## Finding the pressure that gives SrLi2Ta2S7 (I4/mmm) the wanted lattice parameter a

So here's the problem: for SrLi2Ta2S7 (I4/mmm), what pressure gives a lattice parameter a of 4.8219 Å, to within 0.0040 Å? We'll work it out with PET-OMAD-S calculations in UPET 0.3.1. We can only run the calculation at a fixed set of settings, namely 0, 2, 4 and 8 GPa.

We start at 8 GPa and get 4.7526 Å.

The value so far is too low. We know that pressure usually shortens the lattice parameters, so the next setting should lie on the side that corrects this. That points to 2 GPa, which gives 4.8198 Å. Since this is within the tolerance of the target value, there is no need for another run.